**Search among crystals with the Heusler structure that contain ruthenium for a target Young's modulus**

Sought: one of 11 crystals with the Heusler structure that contain ruthenium with a Young's modulus of 105.1 GPa, within 5.0 GPa. Candidates are calculated one at a time with PET-MAD-S 1.6 in UPET 0.3.1.

The table gives the mean nearest-neighbour distance of every candidate from earlier calculations.

| candidate | mean nearest-neighbour distance (Å) |
|---|---|
| AlCuRu2 | 2.56 |
| AlRu2W | 2.64 |
| AgRu2W | 2.67 |
| TiNbRu2 | 2.71 |
| Al2NiRu | 2.53 |
| Al2RhRu | 2.58 |
| Ru2SiGe | 2.56 |
| NbAlRu2 | 2.67 |
| LiIn2Ru | 2.80 |
| NbAgRu2 | 2.70 |
| TiTaRu2 | 2.71 |

The choice is guided by earlier results for crystals with the Heusler structure that contain ruthenium: a larger mean nearest-neighbour distance usually comes with a lower Young's modulus. Starting with Al2NiRu gives a Young's modulus of 276.6 GPa. This is too high, so the next candidate has a larger mean nearest-neighbour distance: TiNbRu2, with 2.71 Å. It gives 226.1 GPa. The value lies above the target, so LiIn2Ru is chosen for its larger mean nearest-neighbour distance, 2.80 Å. It yields 102.6 GPa. This is within the tolerance, and the search stops at this crystal after three runs.